We look for the strain along [11-20] under uniaxial stress at which the volume per atom of Sc2GaInO6 (R3) reaches 11.74 Å³, within 0.01 Å³, and answer this with MACE-MPA-0 calculations in MACE 0.3.16. At present the workflow accepts just the settings -2.25, -1.5, -0.75 and 0 %.

The first run, at -1.5 %, gives 11.71 Å³. The result so far is too low. Since stretching a crystal usually gives it more volume, the search moves to 0 %, which gives 11.77 Å³. Drawing a straight line through the last two results, we expect the target at about -0.75 %. The closest setting we can use is -0.75 %, which gives 11.74 Å³. This falls within the tolerance, which completes the search in three runs.